## The density of Sc2AlGaN4 (P3m1) as a function of biaxial strain in the (0001) plane

The question is at which biaxial strain in the (0001) plane the density of Sc2AlGaN4 (P3m1) reaches 4.115 g/cm³, within 0.007 g/cm³. Calculations with PBEsol in Quantum ESPRESSO answer it. Calculations are available only at -3, -2, -1 and 0 %, so the answer must be chosen from these settings.

A first calculation at -1 % yields 4.072 g/cm³.

It is known that stretching a crystal usually lowers its density. The present value is too low, so the search moves to -2 % and obtains 4.116 g/cm³.

The result is within the tolerance, which ends the search after two runs.

Interpolation between the runs puts the exact value of 4.115 g/cm³ at about -1.98 %.